Out of 11 films that contain zinc, which one has a surface energy of 0.98 J/m² within 0.04 J/m²? Candidates are calculated one at a time with PBEsol in the unnamed plane-wave code to answer this.

From earlier calculations, the mean nearest-neighbour distance of each candidate is already known:

| candidate | crystal structure | film | mean nearest-neighbour distance (Å) |
|---|---|---|---|
| CaZnO2(11-20) | R-3m | 8.0 Å | 2.13 |
| ZnSiO3(11-20) | R-3 | 9.5 Å | 1.77 |
| MgZnHgTe3(11-20) | P3m1 | 9.0 Å | 2.67 |
| ZnCd4Te4Se(100) | I-4m2 | 6.7 Å | 2.67 |
| Zn4HgTe2Se3(11-20) | R3m | 6.2 Å | 2.48 |
| ZnCu(11-20) | R-3m | 5.3 Å | 2.46 |
| ZnTe(110) | zinc blende | 10.7 Å | 2.59 |
| SrCaZn4P4(010) | C2/m | 8.0 Å | 2.47 |
| Sr2ZnAsP(110) | Cmc2_1 | 8.2 Å | 2.57 |
| ScZnAlO4(11-20) | R3m | 4.8 Å | 1.87 |
| Zn2CdHgS4(11-20) | P3m1 | 5.9 Å | 2.32 |

Earlier results for films that contain zinc show that those with a larger mean nearest-neighbour distance mostly have a lower surface energy, which helps guide the choice of the next candidate.

First up is ZnTe(110), with a result of 0.34 J/m². That is too low, so the next candidate should have a mean nearest-neighbour distance that is smaller: CaZnO2(11-20), with 2.13 Å. It gives 1.33 J/m². A straight line through the last two results puts the target at a mean nearest-neighbour distance of about 2.29 Å. Of the remaining candidates, Zn2CdHgS4(11-20) comes closest at 2.32 Å, and it gives 0.36 J/m². Going by the results so far and the rule that guided the search, the crystal we want should have a mean nearest-neighbour distance somewhere between 2.13 Å and 2.32 Å, but none of the candidates still untried falls in that range. The closest result came from CaZnO2(11-20), at 1.33 J/m², so this is where the search ends after three runs.